**Finding the biaxial strain in the (0001) plane that brings Y (hcp) to a chosen mean nearest-neighbour distance**

This search asks which biaxial strain in the (0001) plane gives Y (hcp) a mean nearest-neighbour distance of 3.557 Å, to within 0.001 Å. Each step is an MEAM calculation in LAMMPS 22 Jul 2025. Each candidate setting must come from this list: -1.2, 0, +1.2 and +2.4 %.

We start at 0 % and obtain 3.568 Å.

That is too high, and one run does not show which way to go, so we try +2.4 %. It gives 3.557 Å. This one is within the tolerance, and the search finishes.